Tuning YGa2InO6 (R3) to a chosen volume per atom by varying the biaxial strain in the (10-10) plane

This search asks which biaxial strain in the (10-10) plane gives YGa2InO6 (R3) a volume per atom of 12.032 Å³, within 0.020 Å³. The calculations are done with SevenNet-0 in SevenNet. Runs can be done at 0, +1, +2 and +3 %, but not at any setting in between or beyond.

A first calculation at +1 % yields 12.148 Å³.

The value we have is too high, and we know that stretching a crystal usually gives it more volume. That points us to 0 %. This run gives 12.023 Å³.

This lies within the tolerance, and we stop here after two runs.